I search 11 crystals that contain potassium for an effective hole mass of 1.858 mₑ ± 0.050 mₑ, calculating one candidate after another with r2SCAN in the unnamed code. Earlier calculations give the minimum direct gap of each candidate:

| candidate | structure | minimum direct gap (eV) |
|---|---|---|
| K3I2Cl | P-3m1 | 4.46 |
| KBrO3 | R3m | 4.20 |
| K3PSe2S2 | Fmm2 | 2.54 |
| K2LiSbI6 | Fm-3m | 2.44 |
| KInS2 | I4/mcm | 2.75 |
| KLiTa2O6 | R32 | 3.05 |
| KAsO2 | R-3m | 1.97 |
| K2La2Si3O10 | I4/mmm | 4.13 |
| KScTi2O6 | Fm-3m | 1.52 |
| K2TeCl6 | Fm-3m | 2.96 |
| K2Na3Cl5 | I4/mmm | 5.64 |

For crystals that contain potassium, earlier results show minimum direct gap and effective hole mass mostly rising together: a larger minimum direct gap usually means a larger effective hole mass. I pick candidates accordingly. I start with KLiTa2O6, which gives 2.166 mₑ. That is too high, so I turn to a crystal with a smaller minimum direct gap: K2LiSbI6, at 2.44 eV. It gives 0.842 mₑ. A straight line through the last two results puts the target at a minimum direct gap of about 2.91 eV. Of those left, K2TeCl6 comes nearest (2.96 eV), and it gives 1.828 mₑ. This is the crystal I was looking for, so the search ends here.